Goal: a mean nearest-neighbour distance of 2.376 Å for VGaSe2S2 (Pm), within 0.001 Å, by adjusting the shear strain between [001] and [010]. All runs use PBE+D3(BJ) in VASP 6.6.1. The available settings are 0, +1.2, +2.4 and +3.6 %. I cannot run the calculation at any other value.

My first run is at +1.2 % and gives 2.382 Å.

This is too high. To learn which way to move, I run a second point at 0 %, which gives 2.388 Å.

Drawing a straight line through the last two points, I expect the target at about +2.4 %. The run at +2.4 %, the nearest setting, gives 2.377 Å.

The search is complete after three runs, as the result falls within the tolerance.

For reference, here are all the runs from this workflow in the order in which they were carried out.

```
strain (%),mean nearest-neighbour distance (Å)
1.2,2.382
0,2.388
2.4,2.377
```